# Finding the share of Te replaced by Se that gives MgZnCd2Te4 (I-4) a chosen Debye temperature

The question is which share of Te replaced by Se brings the Debye temperature of MgZnCd2Te4 (I-4) to 193.7 K, within 2.0 K. Calculations with PBEsol in the unnamed plane-wave code answer it. Runs are possible only at 0, 25, 50, 75 and 100 %.

The first run, at 25 %, gives 184.8 K.

Too low. A probe at 0 % is needed to find the direction. It yields 177.6 K.

A straight line through the last two results points to roughly 56 %. The next run uses 50 %, the nearest setting. It yields 192.9 K.

This matches the target within the tolerance. The search ends here.